Finding the pressure that gives BaO (rock salt) its wanted density

We ask at which pressure the density of BaO (rock salt) reaches 6.197 g/cm³, within 0.020 g/cm³, and answer this with calculations using PBEsol in Quantum ESPRESSO 7.5. Runs are available at 0, 1.5, 3 and 6 GPa and at no other settings.

Starting at 0 GPa, we find 6.083 g/cm³.

The current result is too low, and pressure raises the density. The next run therefore uses 3 GPa and yields 6.301 g/cm³.

From the last two runs, a linear estimate gives about 1.6 GPa. The nearest setting we can use is 1.5 GPa, which yields 6.196 g/cm³.

This meets the target of 6.197 g/cm³ within the tolerance, so no further runs are needed.